Goal: a density of 6.433 g/cm³ for GaAgSeS (Pm), within 0.008 g/cm³, by adjusting the biaxial strain in the (010) plane. All runs use PBE+D3(BJ) in GPAW. The available settings are -2.25, -1.5, -0.75 and 0 %. I cannot run the calculation at any other value.

The first run, at 0 %, gives 6.332 g/cm³. The value so far is too low. Since stretching a crystal usually lowers its density, I moved to −1.5 %, which gave 6.434 g/cm³. With 6.434 g/cm³ at −1.5 %, the target of 6.433 g/cm³ is reached within tolerance after two runs.